**Cu3Ag3Sn2 (Pmm2): the shear strain between [010] and [100] required for a prescribed mean nearest-neighbour distance**

To determine at which shear strain between [010] and [100] the mean nearest-neighbour distance of Cu3Ag3Sn2 (Pmm2) comes to 2.787 Å (within 0.001 Å), we performed a series of PBE calculations with GPAW 26.7.0. Runs can be carried out only at 0, +0.75, +1.5 and +2.25 %, with no intermediate settings.

Starting at 0 %, we obtain 2.798 Å. With the first run placed at one end of the range of settings and its result too high, all remaining candidates lie on a single side. Among them, +1.5 % comes next, and it gives 2.790 Å.

From a straight line through the last two points, the target should lie at roughly +2.06 %. The run at +2.25 %, the nearest setting available, yields 2.787 Å. With this result inside the tolerance, the search stops, having taken three runs in total.

A full record of these runs, arranged in the order in which they were performed, is given in the table that follows.

```
strain (%),mean nearest-neighbour distance (Å)
0,2.798
1.5,2.790
2.25,2.787
```